I need the pressure at which InP (zinc blende) has a bulk modulus of 86.6 GPa, with a tolerance of 2.0 GPa. To find it I ran PET-OMAD-S calculations in UPET at several settings. I can run the calculation at 0, 2, 4 and 6 GPa and at no other setting.

A first calculation at 0 GPa yields 63.4 GPa.

I began at one end of the available settings. The value was too low, so the only settings left to try were on one side, and I continued with 2 GPa. It gave 75.0 GPa.

From the last two runs, a linear estimate points to about 4.0 GPa, so I chose 4 GPa as the nearest available setting. It gives 83.6 GPa.

Closer, but still short of the target. Going further, to 6 GPa, gives 91.6 GPa.

I have to report that none of the settings fits. 4 GPa and 6 GPa are neighbours and bracket 86.6 GPa, but both are outside tolerance. Of the two, 4 GPa is closer at 83.6 GPa. A linear estimate between them gives about 4.8 GPa.

I list the runs here in the sequence in which I carried them out.

```
pressure (GPa)  bulk modulus (GPa)
0                             63.4
2                             75.0
4                             83.6
6                             91.6
```